Among 12 crystals of two elements, a crystal with a Debye temperature of 212 K, within 10 K, was sought. The Debye temperature was calculated for one candidate at a time with MACE-MPA-0 in MACE. For all candidates, the mean atomic mass is already known and is given in the following table.

```json
[
  {"candidate": "CrN", "structure": "rock salt", "mean atomic mass (u)": 33.0},
  {"candidate": "La3Mg", "structure": "Cu3Au type", "mean atomic mass (u)": 110.3},
  {"candidate": "NaBr", "structure": "rock salt", "mean atomic mass (u)": 51.4},
  {"candidate": "AuPd", "structure": "P4/mmm", "mean atomic mass (u)": 151.7},
  {"candidate": "Co2Cu", "structure": "I4/mmm", "mean atomic mass (u)": 60.5},
  {"candidate": "Cu3Ru", "structure": "P-6m2", "mean atomic mass (u)": 72.9},
  {"candidate": "Ta3Cr5", "structure": "P4/mmm", "mean atomic mass (u)": 100.4},
  {"candidate": "V2W", "structure": "cubic Laves", "mean atomic mass (u)": 95.2},
  {"candidate": "TmSc", "structure": "WC type", "mean atomic mass (u)": 106.9},
  {"candidate": "Cu3Pd", "structure": "Cu3Au type", "mean atomic mass (u)": 74.3},
  {"candidate": "Mg2Pd", "structure": "P6_222", "mean atomic mass (u)": 51.7},
  {"candidate": "Ge3Sn5", "structure": "P-43m", "mean atomic mass (u)": 101.4}
]
```

Within crystals of two elements, earlier results link a higher mean atomic mass to a lower Debye temperature in most cases. The candidates were chosen on this basis. The first candidate is CrN, with a Debye temperature of 399 K. The value lies above the target. V2W, whose mean atomic mass is higher at 95.2 u, was calculated next and gives 414 K. V2W moved the result away from the target. The mean atomic mass thus does not fully govern the outcome, and the search was continued. To lower the result, a candidate with a higher mean atomic mass was selected: AuPd, with 151.7 u. It gives 207 K. With this result within the tolerance, the search is complete. It required three runs.